Which of 9 crystals that contain sulfur had an effective hole mass of 0.365 mₑ, within 0.010 mₑ? The effective hole mass was calculated for one candidate at a time with r2SCAN+D4 in VASP 6.6.1. The calculations started from structures that had already been relaxed with r2SCAN. Earlier calculations had already given the band gap of each candidate, as listed below.

```
candidate             band gap (eV)
MgHg4S5 (I-4)                  0.57
MgSO4 (Cmcm)                   6.60
MgCd2HgTe2S2 (Cm)              0.48
ZnCd9Hg2S12 (Cm)               1.27
ZnCd3S4 (Cm)                   1.73
MgCd2HgS4 (I-42m)              1.61
Zn2Cd9HgS12 (Cm)               1.50
Zn5Cd3S8 (P3m1)                1.70
Mg5Cd6HgTe6S6 (P31m)           0.88
```

Earlier results for crystals that contain sulfur showed that those with a larger band gap mostly had a larger effective hole mass, and this guided the choice.

The first candidate was ZnCd3S4, with an effective hole mass of 0.428 mₑ. Too high, and the search moved to a smaller band gap, choosing MgCd2HgS4 (1.61 eV), which gave 0.510 mₑ. With MgCd2HgS4, the result drifted away from the target, showing that the band gap was not the whole story. The search carried on. Since the value was above the target, ZnCd9Hg2S12 was tried next, with a smaller band gap of 1.27 eV. The result was 0.357 mₑ. That was close enough to 0.365 mₑ, so this crystal was the one the search had been looking for. It took three runs.